The task is to find, among 10 crystals that contain aluminium, one with a band gap of 0.9 eV within 0.1 eV. Candidates are calculated one after another using rSCAN in VASP. Each crystal structure was first relaxed with PBEsol, and the calculations were then performed on the relaxed structures. The table below lists the mean atomic mass of each candidate, which is already known.

\begin{tabular}{lrr}
\hline
candidate & structure & mean atomic mass (u) \\
\hline
NbAl2Ni9 & P4/mmm & 56.3 \\
Al2InN3 & P3m1 & 35.1 \\
AlAg12SiSb2 & Fmm2 & 99.6 \\
Mg2Al3InO8 & Cm & 26.6 \\
AlGa3O6 & Cm & 33.2 \\
Ta3Al3C5 & P6\_3/mmc & 62.2 \\
Sc3Ta3AlGaN2 & Amm2 & 80.2 \\
Al8Sb4AsP3 & R3m & 54.4 \\
AlBiO3 & R3c & 56.8 \\
La2AlRuO6 & P4/mmm & 50.2 \\
\hline
\end{tabular}

Earlier results for crystals that contain aluminium show that those with a higher mean atomic mass mostly have a smaller band gap, and we use this to guide the choice.

The search begins with NbAl2Ni9, for which the result is 0.0 eV.

This is too low, so the next candidate should have a lower mean atomic mass: La2AlRuO6, with 50.2 u. It gives 0.0 eV.

To bring the value up, we pick a crystal with a lower mean atomic mass: Al2InN3, at 35.1 u. This gives 0.9 eV.

That is within the tolerance, so the search ends here after three runs.